The target is a density of states near the Fermi level of 0.375 states/eV per atom, within 0.008 states/eV per atom, and the candidates are 8 crystals of space group Ccce. Calculations with LDA in VASP 6.6.1 are run for one candidate after another.

The following table gives the mean atomic mass of every candidate, which is known in advance.

```
candidate  mean atomic mass (u)
PtSi4                      61.5
PdSn4                     116.3
Al4Pt                      60.6
PtPb4                     204.8
PtSb4                     136.4
InSn4                     117.9
AuSn4                     134.4
Cd4Pt                     128.9
```

The choice of candidates is guided by earlier results for crystals of space group Ccce: there, a higher mean atomic mass mostly comes with a higher density of states near the Fermi level.

The first candidate is PtSi4, with a calculated density of states near the Fermi level of 0.106 states/eV per atom. The last result falls short of the target, so PtSb4 is calculated next, with a higher mean atomic mass of 136.4 u. It gives 0.575 states/eV per atom. From the last two points, a straight line predicts a mean atomic mass of roughly 104.5 u. The nearest remaining crystal is PdSn4, with 116.3 u. It yields 0.380 states/eV per atom. With this result inside the tolerance, the crystal is identified, and the workflow stops after three runs.